Among 12 crystals that contain nitrogen, we seek one whose minimum direct gap equals 2.316 eV within 0.080 eV. The minimum direct gap is computed with PBEsol in SIESTA, for a single candidate per run. All structures come from a preceding relaxation carried out with LDA. Each candidate is listed below with its mean atomic mass, which is known in advance.

```
candidate          mean atomic mass (u)
Lu3In2N5 (C2/m)                      82
Al2GaInN4 (I-4)                      37
Zr3Si3N8 (R3)                        34
Hf3Si3N8 (R3)                        52
Ga3AlN4 (P3m1)                       37
AlB5N6 (Cm)                          14
AlGa2N3 (P3m1)                       35
HfSi2GeSn2N8 (Pm)                    47
GaIn5N6 (P31m)                       61
Y6ScInN8 (C2/m)                      50
Sc3AlInN5 (R3m)                      35
ScIn5N6 (P31m)                       59
```

Earlier results for crystals that contain nitrogen show that those with a higher mean atomic mass mostly have a smaller minimum direct gap. This guides the choice of the next candidate.

The first candidate is HfSi2GeSn2N8. Its minimum direct gap comes out as 1.767 eV. We are below the target and go to a lower mean atomic mass: the calculation for Al2GaInN4, with a mean atomic mass of 37 u, yields 2.354 eV. Hence this crystal is the one we set out to find, and the search ends.